Aim: find the pressure at which Mo (bcc) has a volume per atom of 14.91 Å³, within 0.02 Å³, using PET-OMAD-S in UPET 0.3.1. The only available settings are 0, 2.5, 5 and 7.5 GPa.

Starting at 0 GPa gives 15.33 Å³. The value so far is too high. Since pressure lowers the volume per atom, the next run uses 5 GPa, which gives 15.05 Å³. The linear estimate from the last two runs is about 7.5 GPa, so the next run is at 7.5 GPa, the nearest setting: 14.92 Å³. That is close enough to the target of 14.91 Å³, and the search stops after three runs.